The aim here is to find at which biaxial strain in the (001) plane the density of CrCl2 (Pnn2) comes to 3.284 g/cm³, within 0.006 g/cm³. I answer this with PBEsol calculations in Quantum ESPRESSO 7.5. Calculations can be carried out only at the following settings: -2.4, -1.6, -0.8 and 0 %.

I started the search at 0 %, which gave 3.164 g/cm³. The value obtained so far was too low. Since stretching a crystal usually lowers its density, I chose -1.6 % as the next setting, which gave 3.245 g/cm³. A linear estimate from the last two runs places the target near -2.37 %. I therefore ran at -2.4 %, the closest setting available, and obtained 3.286 g/cm³. This lies within the tolerance around the target of 3.284 g/cm³, so I ended the search after three runs.